The task is to find, among 9 crystals of space group I-4, the one with a band gap of 0.91 eV within 0.07 eV. Calculations with BEEF-vdW in VASP 6.6.1 treat the candidates one by one.

For each candidate, the mean nearest-neighbour distance is already known from earlier calculations:

| candidate | mean nearest-neighbour distance (Å) |
|---|---|
| AlAgPbTe4 | 2.74 |
| AlAgSnTe4 | 2.72 |
| MgCdSn2P4 | 2.56 |
| ZrAlAgTe4 | 2.71 |
| MgCdGe2P4 | 2.42 |
| Al2CuAgTe4 | 2.68 |
| MgCdSi2P4 | 2.34 |
| MgCdPb2P4 | 2.59 |
| HfTiGe2O8 | 1.84 |

For crystals of space group I-4, earlier results link a larger mean nearest-neighbour distance to a smaller band gap in most cases. The choice of the next candidate follows this trend. Al2CuAgTe4 comes first and gives 1.01 eV. Too high. A candidate with a larger mean nearest-neighbour distance follows, namely AlAgSnTe4 at 2.72 Å, and yields 0.66 eV. The result falls short of the target. The search moves to a smaller mean nearest-neighbour distance and takes ZrAlAgTe4 (2.71 Å), which gives 0.94 eV. The crystal therefore fits the target, which ends the search.